At which strain along [001] under uniaxial stress does the minimum optical phonon frequency of LuSc2N3 (Immm) come to 167.1 cm⁻¹, to within 0.6 cm⁻¹? This question is addressed through MACE-MPA-0 calculations carried out in MACE 0.3.16. The runs are restricted to 0, +0.8, +1.6 and +2.4 %, and no other settings are available.

The initial run was made at 0 % and produced 171.9 cm⁻¹. The first run used the setting at one end of the range, and its value came out too high. That leaves only the settings on one side, so +1.6 % is tried next. It gives 165.9 cm⁻¹.

The target lies between the results at 0 % and +1.6 %, so the next run was made at +0.8 %, which lies between them. It gave 168.9 cm⁻¹. No setting meets the tolerance. The neighbouring settings +0.8 % and +1.6 % give results on either side of the target of 167.1 cm⁻¹, but neither lies close enough to it. The closer of the two is +1.6 %, at 165.9 cm⁻¹. Linear interpolation between the two results places the target at approximately +1.28 %.